# Finding the biaxial strain in the (010) plane that gives La2TaSbO8 (Cm) the band gap we want

This example shows how to search for the biaxial strain in the (010) plane that brings the band gap of La2TaSbO8 (Cm) to 3.870 eV, within 0.010 eV. Each run is an r2SCAN calculation in the unnamed code. Before these calculations, the crystal structures were relaxed with a different method, PBEsol. You cannot pick any setting you like, though. A run can be carried out at -1, 0, +1 and +2 % only.

A first run at 0 % returns 3.782 eV.

This is below the target. To see which way to move, we need a second run, so we try +1 % and get 3.707 eV.

A straight line through the last two runs reaches the target at about −1.2 %. The nearest setting available is −1 %, which gives 3.866 eV.

The result is close enough to the target value of 3.870 eV, so no further runs are needed.